At which thickness of a film with (11-20) faces does the ionisation energy of AlN (P6_3/mmc) come to 4.681 eV, within 0.020 eV? Calculations with PBE in CP2K give the answer. Before these calculations, all structures had been relaxed with PBEsol. Keep in mind that runs exist for 6.6, 9.9, 13.2 and 16.5 Å only.

The search begins with a run at 16.5 Å. The result is 4.621 eV. With the first run at the edge of the range and its value too low, there is just one direction left. We continue with 9.9 Å and obtain 4.772 eV. Since the results at 9.9 Å and 16.5 Å bracket the target, we try 13.2 Å, which lies between them, and get 4.673 eV. The result lies within the tolerance, and no further runs are needed.